This entry records the search for a crystal, among 16 crystals of space group P-43m, with a Debye temperature of 756.57 K, within 20.00 K. The Debye temperature is calculated with PET-OMAD-S in UPET 0.3.1, one candidate at a time.

The following table lists the candidates together with their mean atomic mass, which is already known.

```
candidate,mean atomic mass (u)
Li4Zn3CdAs4,53.0
Ga4AsP3,55.8
Zn3BeS4,41.7
In4Sb3P,106.9
B4SbAs3,48.7
Cu3AgI4,100.8
TaCu3Se4,85.9
Cd3HgS4,83.3
CaMg7Ge4,41.7
GeC7,19.6
Zn3BeTe4,89.4
CdHg3Te4,153.1
Hg4TeS3,128.3
B4As3N,35.3
Zn3BeSe4,65.1
Be3HgTe4,92.3
```

Among crystals of space group P-43m, earlier results indicate that a higher mean atomic mass mostly goes with a lower Debye temperature. The choice of candidates follows this trend.

The search begins with Be3HgTe4, for which the calculated Debye temperature is 235.07 K.

With the value too low, B4As3N is chosen next for its lower mean atomic mass of 35.3 u. The calculation returns 750.01 K.

The deviation from the target is within the tolerance, which identifies this crystal as the one sought.